## Selecting among crystals that contain fluorine a crystal with a chosen band gap

Here we search 12 crystals that contain fluorine for one with a band gap of 3.72 eV, accepting a deviation of 0.30 eV. The calculations, made one candidate at a time, use HSEsol in VASP 6.6.1. These calculations start from crystal structures that had been relaxed with r2SCAN. We already know the mean atomic mass of all candidates. It is listed below.

| candidate | mean atomic mass (u) |
|---|---|
| Ti4Pb2O9F2 (C2/m) | 46.3 |
| Na3InF6 (Fm-3m) | 29.8 |
| K2TiF6 (P-3m1) | 26.7 |
| CaCdBiF (P4/nmm) | 95.1 |
| ScCuNF (P3m1) | 35.4 |
| Ti4Pb2ClO9F (Cm) | 47.3 |
| RbSbF6 (R-3) | 40.2 |
| CaMgBiF (P4/nmm) | 73.1 |
| Rb2KAsF6 (Fm-3m) | 39.9 |
| RbMgF3 (cubic perovskite) | 33.4 |
| K3MgCd2F9 (P-3m1) | 35.8 |
| Na3GaF6 (Fm-3m) | 25.3 |

It helps to know a trend seen in earlier results for crystals that contain fluorine: a higher mean atomic mass usually comes with a smaller band gap. We rely on this trend when picking candidates. For the first run we choose RbSbF6, and obtain 7.58 eV. The result lies above the target. We therefore turn to Ti4Pb2ClO9F, which has a higher mean atomic mass of 47.3 u, and obtain 3.47 eV. This crystal meets the target within the tolerance, which concludes the search.